For ScAl2InN4 (P3m1), we search for the biaxial strain in the (11-20) plane that gives a volume per atom of 12.42 Å³, within 0.02 Å³, using rSCAN as implemented in VASP. We compute this quantity only at -2.25, -1.5, -0.75 and 0 %.

We start at 0 % and obtain 12.64 Å³. The value so far is too high. Since stretching a crystal usually gives it more volume, the next run uses -1.5 %, which gives 12.43 Å³. The result meets the tolerance, and no further runs are needed.